The question here is which of 9 crystals of space group Imm2 has an effective electron mass of 0.132 mₑ, within 0.009 mₑ. The effective electron mass is calculated with PBE in VASP 6.6.1, one candidate at a time. Earlier calculations provide the minimum direct gap for all candidates. They are collected here.

```
candidate     minimum direct gap (eV)
YNbO4                           3.972
BeCd2Se2S                       1.070
MgCd2O3                         0.540
AlIn4P5                         0.837
YAlInN3                         1.199
Al2InSbAs2                      0.307
AlGaInP3                        1.358
Sn2Pb4Sb2O13                    1.755
SiGeSn2O8                       1.380
```

Among crystals of space group Imm2, a larger minimum direct gap has mostly gone with a larger effective electron mass in earlier results. We use this to pick the next candidate. Starting with YAlInN3, we obtain 0.152 mₑ. The result lies above the target, so the search moves to a smaller minimum direct gap. BeCd2Se2S, at 1.070 eV, gives 0.133 mₑ. This crystal meets the target of 0.132 mₑ, and the search stops after two runs.